This section asks which strain along [001] under uniaxial stress gives VFeSb (half-Heusler) a volume per atom of 15.65 Å³, within 0.01 Å³. Each run is a PBEsol calculation in VASP 6.6.1. We can run calculations at 0, +0.5, +1 and +1.5 %, and at no other settings.

The search begins at 0 %, with a result of 15.61 Å³. So far the value is too low. Since stretching a crystal usually gives it more volume, the next run moves to the side that this points to, with +0.5 %, and gives 15.65 Å³. This meets the tolerance, and the search ends here, having taken two runs in total.